The aim is to find, among 9 crystals of two elements, a crystal whose maximum zone-centre phonon frequency without LO shift is 223.67 cm⁻¹ to within 20.00 cm⁻¹. Candidates are calculated one after another using PBE in VASP 6.6.1. The table below lists the volume per atom of each candidate, taken from previous calculations.

```
candidate,structure,volume per atom (Å³)
KI,rock salt,46.4
NaSb,P4/mmm,26.4
Ge3C,P6_3mc,17.9
CuF,wurtzite,12.1
Mg7Zr,Fm-3m,22.7
CaF2,rutile,16.4
ZnS2,Pa-3,18.0
SO3,R-3c,8.1
RbAu,CsCl type,36.9
```

For crystals of two elements, previous results indicate that the maximum zone-centre phonon frequency without LO shift is mostly lower where the volume per atom is larger. The choice of candidates is guided accordingly.

Calculation begins with CuF, which gives 420.88 cm⁻¹. The value lies above the target. Moving to a larger volume per atom, the next choice is Mg7Zr (volume per atom: 22.7 Å³), with the result 258.94 cm⁻¹. A linear estimate places the target at a volume per atom of about 25.0 Å³. The closest remaining choice, NaSb with 26.4 Å³, returns 168.22 cm⁻¹. The search is concluded without success. On the evidence so far, and following the rule that directed the search, a volume per atom between 22.7 Å³ and 26.4 Å³ would be required. No candidate yet untried lies in that interval. The result nearest to it was 258.94 cm⁻¹, obtained for Mg7Zr.